The target is a maximum zone-centre phonon frequency without LO shift of 3293.7 cm⁻¹, within 40.0 cm⁻¹, among 13 crystals of space group P-1. Each candidate's maximum zone-centre phonon frequency without LO shift is calculated in turn with r2SCAN+D3(BJ) in the unnamed code.

Earlier calculations already give the mean nearest-neighbour distance of every candidate. They are listed below.

| candidate | mean nearest-neighbour distance (Å) |
|---|---|
| H5C9SClO | 1.266 |
| PH13C16O2 | 1.186 |
| H5C5N3O | 1.145 |
| H2C7S6 | 1.437 |
| H6Se4C13 | 1.309 |
| H6C14SN2OF2 | 1.237 |
| C4S3F4 | 1.486 |
| C8NCl4 | 1.455 |
| H13C14S2N2 | 1.199 |
| H3C4N | 1.155 |
| H2C6S2I2O | 1.426 |
| H8C13 | 1.157 |
| As2H2C9S2Cl2 | 1.455 |

Among crystals of space group P-1, a larger mean nearest-neighbour distance has mostly gone with a lower maximum zone-centre phonon frequency without LO shift in earlier results. That guided the choice here.

The search begins with H5C5N3O, whose maximum zone-centre phonon frequency without LO shift is 3589.0 cm⁻¹. The result is above the target, so I took H13C14S2N2, with a larger mean nearest-neighbour distance of 1.199 Å. It gives 3111.5 cm⁻¹. The linear estimate from the last two results is a mean nearest-neighbour distance of about 1.178 Å. The closest remaining candidate is PH13C16O2, at 1.186 Å, giving 3236.2 cm⁻¹. Below the target. H8C13 has a smaller mean nearest-neighbour distance, 1.157 Å, and gives 3188.2 cm⁻¹. Against the rule of thumb, H8C13 moved the value away from the target. The mean nearest-neighbour distance evidently does not decide alone. I continued from there. Since the value is too low, the next choice is H3C4N, whose mean nearest-neighbour distance is smaller at 1.155 Å. The result is 3302.0 cm⁻¹. This is the crystal in question. The search is finished after five runs.